A crystal with a target lattice parameter a among crystals with the half-Heusler structure

I looked for a crystal among 14 crystals with the half-Heusler structure with a lattice parameter a of 6.630 Å within 0.050 Å, calculating one candidate at a time with CHGNet 0.3.0 in the chgnet package. The candidates and their known mean atomic masses are as follows.

| candidate | mean atomic mass (u) |
|---|---|
| MoSO | 48 |
| YPtBi | 164 |
| MnPtSb | 124 |
| ScAuSn | 120 |
| LiZnN | 29 |
| CeSO | 63 |
| MnIrSb | 123 |
| ScPtSb | 121 |
| ScNiSb | 75 |
| KInPd | 87 |
| HfSO | 76 |
| ScPdSb | 91 |
| TiSO | 32 |
| MnCuSb | 80 |

Earlier results for crystals with the half-Heusler structure show that those with a higher mean atomic mass mostly have a larger lattice parameter a. I used this to choose the candidates.

For YPtBi, the first candidate, the result is 6.764 Å. That is too high, so the next candidate has a lower mean atomic mass: MnIrSb, at 123 u. It gives 6.155 Å. The value is too low, so a higher mean atomic mass is needed. MnPtSb, at 124 u, gives 6.260 Å. No crystal was found. Given the results so far and the rule that set the order of the search, the window for the mean atomic mass is 124 u to 164 u. None of the remaining candidates lies in that window. The closest result: YPtBi, with 6.764 Å.